Among 13 crystals that contain copper, we seek one with a density of 5.574 g/cm³, allowing a deviation of 0.200 g/cm³. Each candidate is calculated separately with SevenNet-0, using SevenNet. For every candidate, the mean atomic mass is known in advance and is listed in the following table.

| candidate | structure | mean atomic mass (u) |
|---|---|---|
| Zn3Cu2O5 | R3m | 40 |
| MnCuO2 | P-1 | 38 |
| ZnCd2CuO4 | Pm | 52 |
| TiCu2Mo | P-6m2 | 68 |
| NiCu2Ag | Cm | 73 |
| HfCu2P2 | P-3m1 | 74 |
| InCuSe2 | I-42d | 84 |
| NiCu5Sn2 | Pmm2 | 77 |
| In2Cu2SnSb | P-4m2 | 100 |
| Ti2AlCu | P4/mmm | 47 |
| Cu2BrCl | Pmc2_1 | 61 |
| Cu6GeSn | Pmm2 | 72 |
| Ba2CuWO6 | I4/mmm | 62 |

Among crystals that contain copper, earlier results indicate that a higher mean atomic mass mostly goes with a higher density, so the search was steered by the mean atomic mass of each candidate. The first candidate is TiCu2Mo, which gives 7.973 g/cm³. Being above the target, this calls for a lower mean atomic mass. The next candidate is therefore Zn3Cu2O5, whose mean atomic mass of 40 u leads to 5.524 g/cm³. This crystal is the one that was looked for, and the search stopped here.